Aim: find the shear strain between [11-20] and [1-100] at which the band gap of Al3SbAs2 (P3m1) reaches 0.816 eV, within 0.020 eV. Calculations with G0W0@LDA in ABINIT 10.8.3 answer this. The crystal structures were relaxed beforehand with PBEsol, a different method. The available settings are 0, +1.5, +3 and +4.5 %. No other setting can be run.

The first run, at 0 %, gives 1.158 eV. The first run used a setting at one end of the range. Its value was too high. Only settings on one side remain. The next run uses +3 %. It gives 0.937 eV. A linear estimate from the last two runs gives about +4.6 %. The run is made at +4.5 %, the nearest setting. Result: 0.805 eV. The target 0.816 eV is met within the tolerance. The search ends here.